**W3MoSe2S6 (P3m1): which strain along [11-20] under uniaxial stress gave the effective electron mass we were after**

The question was at which strain along [11-20] under uniaxial stress the effective electron mass of W3MoSe2S6 (P3m1) would reach 0.858 mₑ, within 0.005 mₑ, and we answered it with GFN1-xTB calculations in tblite. Only the settings -1.5, 0, +1.5 and +3 % are admissible for the calculations.

We opened with a run at 0 %. It returned 0.873 mₑ. Since the result was too high and one run said nothing about the direction, the next run went at +3 %. It came out at 0.832 mₑ.

The linear estimate from the last two runs put the target at about +1.1 %, so we went to +1.5 %, the nearest available setting. That gave 0.848 mₑ. In the end no setting worked. The target of 0.858 mₑ lay between the results for 0 % and +1.5 %, which were neighbours, but neither result fell within the tolerance. The closer one was +1.5 %, with 0.848 mₑ. A straight line between the two results reached the target at about +0.9 %.